Screening crystals that contain tin for a given effective electron mass

Which of 17 crystals that contain tin has an effective electron mass of 0.176 mₑ, within 0.020 mₑ? The effective electron mass is calculated with PBEsol in GPAW, one candidate at a time.

Previous calculations provide the following minimum direct gap for the candidates.

\begin{tabular}{lr}
\hline
candidate & minimum direct gap (eV) \\
\hline
RbLaSn2O6 (I-42m) & 1.578 \\
BaSr2Sn3O9 (P-3m1) & 1.407 \\
Ge3Sn3N8 (C2) & 0.685 \\
Ba3Hf2SnO9 (P-3m1) & 4.468 \\
Cs2SnPbBr3Cl3 (Pmmm) & 0.801 \\
Si3SnO8 (P3m1) & 3.261 \\
Li2HgSnSe3S (Cm) & 0.914 \\
Si5SnC6 (Pm) & 1.098 \\
ZrSnPb2O6 (I4/m) & 2.311 \\
SrSnS3 (Pnma) & 1.001 \\
BaAl2SnO6 (I-42m) & 0.873 \\
MgZnSn2O6 (Cm) & 1.650 \\
ZrSn2PbO6 (Fm-3m) & 1.746 \\
Hf2SiSnO8 (Pm) & 2.767 \\
SnO2 (P4\_2/nmc) & 1.025 \\
Mg2SiSnAs4 (I-4) & 1.034 \\
Cd4SnS6 (Cc) & 1.065 \\
\hline
\end{tabular}

Among crystals that contain tin, a larger minimum direct gap has mostly gone with a larger effective electron mass in earlier results. The search uses this as a guide.

For Li2HgSnSe3S, the first candidate, the effective electron mass is 0.145 mₑ. Too low. A crystal with a larger minimum direct gap is chosen, Cd4SnS6 (1.065 eV), and gives 0.159 mₑ. With this result inside the tolerance, the crystal is identified and the search is complete after two runs.